At which biaxial strain in the (110) plane does the band gap of CsAu (CsCl type) reach 2.351 eV, within 0.010 eV? I answer this with TASK calculations in GPAW 26.7.0. I took the structures from an earlier relaxation with PBEsol. The workflow only runs at a fixed set of settings, so I can choose among -2.4, -1.2, 0, +1.2 and +2.4 % and no other values.

At 0 %, the first calculation yields 2.466 eV. Too high so far. I need a second point to see the direction, and the run at +2.4 % gives 2.548 eV. Drawing a straight line through the last two points, I expect the target at about -3.4 %. The run at -2.4 %, the nearest setting, gives 2.356 eV. That is within the tolerance, so the search stops here.